**Biaxial strain in the (001) plane required for a given band gap of AlGa3O6 (Cm)**

The target is a band gap of 2.57 eV for AlGa3O6 (Cm), to within 0.01 eV. The setting varied is biaxial strain in the (001) plane, and each run uses LDA in GPAW 26.7.0. Structural relaxation preceded these calculations and was done with PBEsol. Calculations are available only at the following settings: -0.75, 0, +0.75 and +1.5 %.

At -0.75 %, the starting point, the result is 2.72 eV. Too high a value at the very first setting, which lies at one end of the range, leaves settings on one side only. Of these, +0.75 % is tried next and gives 2.57 eV. With that, the result lies within the tolerance, and the search stops after two runs.